At which pressure does the lattice parameter c of BN (R3m) come to 8.9369 Å, within 0.0400 Å? This is answered by LDA calculations carried out in GPAW 26.7.0. Calculations can be carried out only at 0, 1.5, 3 and 4.5 GPa.

A first run is made at 0 GPa, giving 9.6149 Å. It is known that pressure usually shortens the lattice parameters. With the current value too high, 3 GPa was therefore chosen next, and 9.0194 Å was obtained.

The last step went the right way but not far enough, so 4.5 GPa is tried next. It gives 8.8320 Å. The search ends without a match. The results for 3 GPa and 4.5 GPa, which are adjacent settings, bracket 8.9369 Å, yet both fall outside the tolerance. 3 GPa comes closest, at 9.0194 Å. Linear interpolation places the target at roughly 3.7 GPa.

Listed below are all of the runs mentioned, in the order in which they were performed.

| pressure (GPa) | c (Å) |
|---|---|
| 0 | 9.6149 |
| 3 | 9.0194 |
| 4.5 | 8.8320 |